Searching crystals of space group R-3m that contain iridium for a wanted volume per atom

Question: which of the 10 crystals of space group R-3m that contain iridium reaches a volume per atom of 15.180 Å³, within 0.200 Å³? It is answered by calculating one candidate at a time with PBEsol in VASP.

Known in advance is the mean atomic mass of every candidate:

| candidate | mean atomic mass (u) |
|---|---|
| AuIrSe2 | 136.78 |
| IrMo | 144.09 |
| Be2AlGaIr4 | 110.45 |
| CeIr3 | 179.19 |
| Ti4FeCoIr2 | 86.34 |
| Co3IrW2 | 122.78 |
| Zn4CdAu2Ir | 120.01 |
| IrRu3 | 123.86 |
| Al2PtIr | 110.32 |
| Co3Ir2 | 112.25 |

For crystals of space group R-3m that contain iridium, earlier results suggest that a higher mean atomic mass mostly comes with a larger volume per atom. The candidates are picked with this in mind.

The search begins with Al2PtIr, which gives 13.904 Å³. The result lies below the target, so Zn4CdAu2Ir, whose mean atomic mass is higher at 120.01 u, is tried. It gives 15.208 Å³. That matches the target of 15.180 Å³, and the search stops after two runs.